The question is which of 12 crystals of three elements reaches a band gap of 2.830 eV, with a tolerance of 0.200 eV. Candidates are calculated individually with LDA in GPAW. The calculations use geometries relaxed earlier with PBEsol. For each candidate, the mean atomic mass is available in advance:

| candidate | structure | mean atomic mass (u) |
|---|---|---|
| TaAlO4 | Cmmm | 45.32 |
| Ga6CuRu | P-6m2 | 72.87 |
| ScGaO3 | Cm | 32.54 |
| Sc4ZnPb | P-6m2 | 75.40 |
| MnZnSe2 | P-6m2 | 69.56 |
| Sb4Te3S3 | Cm | 96.60 |
| WMoSi4 | Cmmm | 65.36 |
| Al6TeO12 | R-3 | 25.34 |
| Si3Ge3N8 | Cc | 29.59 |
| LaP3O9 | C222_1 | 28.91 |
| TiGe2O6 | C2 | 32.12 |
| SrTiO3 | I4/mcm | 36.70 |

The candidates are crystals of three elements. For such crystals of three elements, earlier results link a higher mean atomic mass with a smaller band gap in most cases. The choice relies on this link.

Ga6CuRu is calculated first and gives 0.000 eV. Since the value is below the target, a crystal with a lower mean atomic mass is chosen next. This is SrTiO3 (36.70 u), which gives 1.912 eV. To bring the value up, Al6TeO12 is calculated next, with a lower mean atomic mass of 25.34 u. It yields 3.365 eV. Fitting a straight line to the last two points gives a target mean atomic mass near 29.52 u. Si3Ge3N8, with 29.59 u, is the nearest candidate left and gives 3.370 eV. Against the trend, Si3Ge3N8 moves the result away from the target. The search continues, with mean atomic mass treated as a guide rather than a rule. Since the value is above the target, a crystal with a higher mean atomic mass is chosen next. This is ScGaO3 (32.54 u), which gives 2.799 eV. ScGaO3 meets the target with 2.799 eV, after five runs in total.